For Sn4Te3SeS4 (single layer), the biaxial strain in its plane is sought that yields a film height of 3.24 Å, with a tolerance of 0.01 Å. Answers are obtained from PBEsol calculations carried out with VASP 6.6.1. In the present work, only the settings 0, +1, +2 and +4 % were accessible to calculation.

At 0 %, the first result is 3.31 Å.

A result that is too high at the outermost setting leaves only one direction open. The subsequent run therefore used +2 %, for which the value was 3.25 Å.

This value lies within the tolerance, and the search therefore ends after two runs.